**Protocol: the strain along [1-100] under uniaxial stress needed for a target volume per atom of TiVCN (R3m)**

At which strain along [1-100] under uniaxial stress does the volume per atom of TiVCN (R3m) come to 8.670 Å³, within 0.007 Å³? I settle this with GFN1-xTB calculations in tblite 0.8.0. The set of settings I can compute is fixed to -2, -1, 0, +1 and +2 %, and no other setting can be checked.

My first calculation is at 0 %, with a result of 8.742 Å³. The last run left the value too high. Given that stretching a crystal usually gives it more volume, the next setting should be -2 %. With it I get 8.672 Å³. The result lies within the tolerance. I end the search after two runs.